For SrCd3F8 (Pm-3m), we look for the pressure that brings the lattice parameter a to 5.4516 Å, within 0.0060 Å. Each run uses PBEsol in Quantum ESPRESSO 7.5. The runs are limited to 0, 2, 4, 6 and 8 GPa, and nothing in between.

Running first at 0 GPa, we get 5.4847 Å. Right now we are too high. Here the physics helps: pressure usually shortens the lattice parameters. That points us to 2 GPa, which gives 5.4493 Å. We now hit 5.4516 Å within the tolerance, which finishes the search after two runs. If we interpolate between the runs, we hit exactly 5.4516 Å at about 1.87 GPa.